The band gap of PtSnSe2S2 (single layer) depends on the share of Se replaced by Te. Using LAK in VASP 6.6.1, we search for the setting that brings it to 0.766 eV, within 0.060 eV. The crystal structures had been relaxed with PBEsol before these calculations. Only the settings 0, 25, 50 and 100 % can be used in the calculations.

Starting at 50 %, the value comes out as 0.580 eV. This lies below the target. A second run at 0 % is needed to establish the direction, and it gives 1.141 eV.

According to a straight line through the last two points, the target lies at roughly 33 %. At 25 %, the nearest available setting, the value is 0.760 eV. The result falls within the tolerance, and the search stops after three runs.